We search among 12 boron interstitials for one whose defect formation energy equals 4.6 eV to within 0.3 eV. Each candidate is calculated in turn, using PBEsol in VASP 6.6.1. Earlier calculations give the maximum shift of a host atom of each candidate, and these values are listed in the table below.

| candidate | crystal structure | defect | max. shift of a host atom (Å) |
|---|---|---|---|
| CoSi | P2_13 | B interstitial, cell of 33 atoms | 0.301 |
| HfB2 | P6/mmm | B interstitial, cell of 25 atoms | 0.701 |
| BaAl9Fe2 | P6/mmm | B interstitial, cell of 25 atoms | 0.440 |
| W2MoN3 | R32 | B interstitial, cell of 25 atoms | 0.726 |
| HfTi2CN2 | P3m1 | B interstitial, cell of 25 atoms | 0.444 |
| WMo3N4 | P-6m2 | B interstitial, cell of 33 atoms | 0.184 |
| NbB2 | P6/mmm | B interstitial, cell of 25 atoms | 0.721 |
| Al4CuRu | P4/mmm | B interstitial, cell of 25 atoms | 0.190 |
| ZrSi2 | Cmcm | B interstitial, cell of 31 atoms | 0.295 |
| ZrTiN2 | R-3m | B interstitial, cell of 33 atoms | 1.345 |
| ZrB2 | P6/mmm | B interstitial, cell of 25 atoms | 0.705 |
| Pd | hcp | B interstitial, cell of 37 atoms | 0.090 |

The choice of candidates is guided by what earlier results show for boron interstitials, namely that those with a larger maximum shift of a host atom mostly have a higher defect formation energy.

1. The search begins with the B interstitial in Al4CuRu, which yields 0.2 eV.
2. Since the value lies below the target, we turn to a crystal with a larger maximum shift of a host atom, namely the B interstitial in W2MoN3 with 0.726 Å, and obtain 3.5 eV.
3. Because the last value is too low, the next candidate should have a larger maximum shift of a host atom. The B interstitial in ZrTiN2, at 1.345 Å, is chosen and yields 4.3 eV.

This is within the tolerance around the target of 4.6 eV, so the crystal sought has been found.